## Lattice parameter c of Ba3Ti2SnO9 (P4/mmm) as a function of pressure

This section searches for the pressure that gives Ba3Ti2SnO9 (P4/mmm) a lattice parameter c of 11.874 Å, with a tolerance of 0.010 Å. All runs use rigid-ion Morse, as implemented in LAMMPS 22 Jul 2025. The available settings are limited to 0, 4, 8 and 12 GPa.

At 0 GPa, the first run yields 12.047 Å. It is known that pressure usually shortens the lattice parameters. With the value so far too high, the search moves to 8 GPa, which yields 11.873 Å. The target value 11.874 Å is reached within the tolerance, which ends the search.